Goal: a surface energy of 1.56 J/m² for CrB2 (P6/mmm), within 0.03 J/m², set by thickness of a film with (10-11) faces. All runs are PBEsol calculations in the unnamed code. The answer must come from runs at 3.9, 5.8, 7.7 and 9.6 Å, since these are the only settings that can be computed.

The search begins at 9.6 Å, with a result of 1.42 J/m². The opening run at the end of the available range fell short of the target. With one side excluded, 5.8 Å is tried next. It gives 1.71 J/m².

The target lies between the results at 5.8 Å and 9.6 Å. The next run, at 7.7 Å, gives 1.56 J/m². That meets the target within the tolerance. The search stops here after three runs.